At which strain along [100] under uniaxial stress does the volume per atom of KCoF3 (P4/mmm) reach 12.931 Å³, to within 0.006 Å³? We answer this with PBEsol calculations in VASP 6.6.1. The set of possible settings is limited to -3, -2, -1 and 0 %.

We start at -3 % and obtain 12.893 Å³.

The current result is too low. We know that stretching a crystal usually gives it more volume, so we move to -1 %, and the value there is 12.973 Å³.

From the last two runs, a linear estimate places the target at about -2.1 %. At -2 %, the nearest available setting, we obtain 12.932 Å³.

This is within the tolerance, so the search ends here.